We want to find the biaxial strain in the (0001) plane at which MoS2 (P6_3/mmc) has a minimum direct gap of 1.58 eV, within 0.01 eV. To find it, we use calculations with LDA, carried out in GPAW. Calculations are available only at the following settings: 0, +0.75, +1.5 and +2.25 %.

We start at 0 % and obtain 1.75 eV. Since the first run already sat at one end of the range of settings and its value was too high, the remaining candidates all lie on one side of it. Of these, +1.5 % comes next, and it gives 1.58 eV. The result lies within the tolerance, so no further runs are needed.